This experiment searches 14 crystals of space group Pmm2 for a Fermi velocity of 2.4 ×10⁵ m/s, allowing 0.1 ×10⁵ m/s either way. Each candidate is calculated separately with PBE, using the unnamed plane-wave code. For each candidate, the table lists the mean nearest-neighbour distance obtained in earlier calculations.

```
candidate  mean nearest-neighbour distance (Å)
CoCuAuPt                                 2.637
TaGeSnC                                  2.257
CuAuPtRu                                 2.685
GeSnPbC                                  2.388
NbVCN                                    2.159
NbCo2Ni                                  2.464
AlGaSbN                                  2.154
ScTa2V                                   2.815
AlGaAsN                                  2.115
CoNiSi2                                  2.355
CoNiGe2                                  2.402
CoNiSn2                                  2.554
Pt2SiGe                                  2.530
FeCo2Ni                                  2.473
```

The choice of candidates is guided by a trend seen in earlier results for crystals of space group Pmm2: where the mean nearest-neighbour distance is larger, the Fermi velocity is mostly lower.

The first run is for CoCuAuPt and gives 2.8 ×10⁵ m/s. Since the value is too high, the next crystal should have a larger mean nearest-neighbour distance. The choice is CuAuPtRu, at 2.685 Å, and it yields 2.5 ×10⁵ m/s. This value satisfies the tolerance, and the search among the crystals stops with this one.